Picking out a crystal with the right shear modulus from crystals of space group P4/mmm that contain oxygen

Here we search among 14 crystals of space group P4/mmm that contain oxygen for a shear modulus of 87 GPa. A result within 2 GPa counts as a match. We calculate the candidates one after another with SevenNet-l3i5 in SevenNet.

Before we begin, it helps to look at the formation energy of each candidate. The values come from earlier calculations and are shown below.

| candidate | formation energy (eV/atom) |
|---|---|
| Sr2ZrSnO6 | -2.69 |
| Ce3ZrO8 | -3.39 |
| TaNbO4F2 | -2.76 |
| Sr2NbAsO6 | -2.35 |
| SrAl2PbO6 | -2.21 |
| Ca6SiSnO2 | -1.55 |
| Mg2ZrHfO6 | -2.52 |
| CsZr2BiO6 | -2.40 |
| BaZrAl2O6 | -2.84 |
| Ba2ScSbO6 | -2.59 |
| Ca2ZrSnO6 | -2.58 |
| ZrHfPb2O6 | -2.46 |
| La2MgSiO6 | -3.01 |
| Ba3Ti2TaO9 | -3.05 |

Earlier calculations on crystals of space group P4/mmm that contain oxygen show a trend that guides our choice: crystals of this kind with a higher formation energy mostly have a lower shear modulus. Our first choice is ZrHfPb2O6, and the calculation gives 78 GPa. Too low. So the next pick has a lower formation energy. TaNbO4F2, with -2.76 eV/atom, gives 82 GPa. The last two results define a straight line, and that line meets the target at a formation energy of about -3.13 eV/atom. Of the remaining candidates, Ba3Ti2TaO9, with -3.05 eV/atom, is the best match. It gives 85 GPa. This falls within the tolerance, so the search is complete after three runs, and this crystal is our answer.